# Finding the biaxial strain in the (010) plane that gives Sr2ZrO4 (Pbam) its wanted band gap

The task: find the biaxial strain in the (010) plane that gives Sr2ZrO4 (Pbam) a band gap of 3.553 eV, within 0.007 eV. We use AM05 in SIESTA 5.4.2. PBE provides the relaxed crystal structures that these calculations start from. Only the settings -1, -0.5, 0, +0.5 and +1 % are available for a run, and the search stays within them.

Starting at 0 %, we find 3.514 eV.

We need a second point, because the value is too low and one run does not show the way. At −0.5 % we get 3.550 eV. This lies within the tolerance, so the search stops after two runs.